What biaxial strain in the (001) plane brings BaSrTi2O6 (Amm2) to the wanted density

We look for the biaxial strain in the (001) plane that brings the density of BaSrTi2O6 (Amm2) to 5.12 g/cm³, allowing a deviation of 0.02 g/cm³. Each run uses PET-OMat-S in UPET 0.3.1. The available settings are 0, +1.5, +3 and +4.5 %, and no other values can be run.

Starting at +4.5 %, we obtain 4.99 g/cm³. It is known that stretching a crystal usually lowers its density. Since the value so far is too low, this points the search toward +3 %, and that setting gives 5.11 g/cm³. No more runs are needed, since this result is within the tolerance of the target.